Adjusting the strain along [110] under uniaxial stress to obtain a chosen volume per atom for VAl3 (I4/mmm)

At which strain along [110] under uniaxial stress does the volume per atom of VAl3 (I4/mmm) come to 14.699 Å³, within 0.020 Å³? This is determined here by calculations with PET-OMAD-S, carried out in UPET. Runs can be performed at 0, +1.5, +3 and +4.5 %, and at no settings in between.

The first run, at +4.5 %, gives 14.865 Å³. At this point the result is too high. It is known that stretching a crystal usually gives it more volume. This points the search toward +1.5 %, where the value is 14.556 Å³. According to a straight line through the previous two runs, the target lies at about +2.9 %. At +3 %, the setting closest to this, the calculation gives 14.712 Å³. The value is close enough to the target, and the search ends after three runs.